We look for the thickness of a film with (001) faces that brings the mean nearest-neighbour distance of SrSi (Cmcm) to 2.7448 Å, allowing a deviation of 0.0040 Å. The runs are SevenNet-l3i5 calculations carried out in SevenNet 0.13.0. Here the available settings are 6.1, 8.1, 10.1 and 12.2 Å, and results exist for no others.

We begin at 12.2 Å and obtain 2.8256 Å. We started at one end of the available settings, and the value there is too high. Only the settings on the opposite side can help, so the next run uses 10.1 Å and yields 2.8215 Å. The direction was right, but the step was too small. Going on to 8.1 Å yields 2.8160 Å. The last step went the right way but not far enough, so the next run is at 6.1 Å, further on. It gives 2.7430 Å. With this result inside the tolerance, the search is finished.

Each run mentioned above appears once in the table that follows, in the order it was done.

| thickness (Å) | mean nearest-neighbour distance (Å) |
|---|---|
| 12.2 | 2.8256 |
| 10.1 | 2.8215 |
| 8.1 | 2.8160 |
| 6.1 | 2.7430 |